## Progress on a search of crystals that contain tin by density

Among 13 crystals that contain tin, we want one with a density of 8.47 g/cm³, accepting a deviation of up to 0.20 g/cm³. The candidates are run one by one with PET-OMat-S in UPET. The candidates and their known mean atomic mass are listed in the table.

\begin{tabular}{lrr}
\hline
candidate & structure & mean atomic mass (u) \\
\hline
TiSn3Se2S6 & C2 & 62.9 \\
Mg2SiSnN4 & I-4 & 31.4 \\
SiGeSn2 & Pmm2 & 84.5 \\
AuPtGe5Sn3 & P1 & 111.1 \\
Cs2SnI4Br2 & Imm2 & 116.9 \\
Si3Sn & R3 & 50.7 \\
Ge3Sn & P6\_3mc & 84.1 \\
Sn3TeSeS & P3m1 & 99.1 \\
InNiSn & half-Heusler & 97.4 \\
CuPdSnBi & Pmm2 & 124.4 \\
SiSn & P-6m2 & 73.4 \\
Si7Sn5 & Cm & 65.8 \\
LaAuSn & P6\_3mc & 151.5 \\
\hline
\end{tabular}

A useful guide comes from earlier results for crystals that contain tin: where the mean atomic mass is higher, the density is mostly higher as well.

For the first candidate, TiSn3Se2S6, the result is 4.29 g/cm³. Too low. We therefore moved to a higher mean atomic mass and took CuPdSnBi, with 124.4 u. It yields 9.65 g/cm³. From a linear estimate through the last two points, the target corresponds to a mean atomic mass near 110.9 u. The closest candidate left is AuPtGe5Sn3, at 111.1 u, which yields 8.60 g/cm³. This is within the tolerance, so this crystal is the one sought.